Of 13 crystals of space group Pm, the one whose density equals 3.96 g/cm³ to within 0.30 g/cm³ is to be identified. Calculations are done singly, with PBE using VASP 6.6.1.

The mean atomic mass of each candidate, known beforehand, is given in the table below.

```json
[
  {"candidate": "HfW3Si3Ge", "mean atomic mass (u)": 110.86},
  {"candidate": "Al2Ga2AsPN2", "mean atomic mass (u)": 40.91},
  {"candidate": "SiGePbN4", "mean atomic mass (u)": 51.99},
  {"candidate": "Ni3PdSi2Ge2", "mean atomic mass (u)": 60.49},
  {"candidate": "AlIn3AsN3", "mean atomic mass (u)": 61.05},
  {"candidate": "Co3Ru3WMo", "mean atomic mass (u)": 94.97},
  {"candidate": "HfTaPd2Si4", "mean atomic mass (u)": 85.58},
  {"candidate": "Si3SnPbC3", "mean atomic mass (u)": 55.77},
  {"candidate": "AlGaTl4Sb6", "mean atomic mass (u)": 137.07},
  {"candidate": "Hf2Ta3V3C8", "mean atomic mass (u)": 71.80},
  {"candidate": "Ti3MoSi3Ge", "mean atomic mass (u)": 49.55},
  {"candidate": "Ti2TaNiSi4", "mean atomic mass (u)": 55.96},
  {"candidate": "Al5GaSb4AsP", "mean atomic mass (u)": 66.46}
]
```

Previous results for crystals of space group Pm point to a common tendency, namely that a higher mean atomic mass mostly accompanies a higher density. This informs the choice. The search began with Ti3MoSi3Ge. Its density came out as 5.47 g/cm³. As the value is too high, the search moved to a lower mean atomic mass, choosing Al2Ga2AsPN2 (40.91 u). The calculation gave 4.11 g/cm³. The result matches the target of 3.96 g/cm³, so this is the crystal that was looked for. The search took two runs.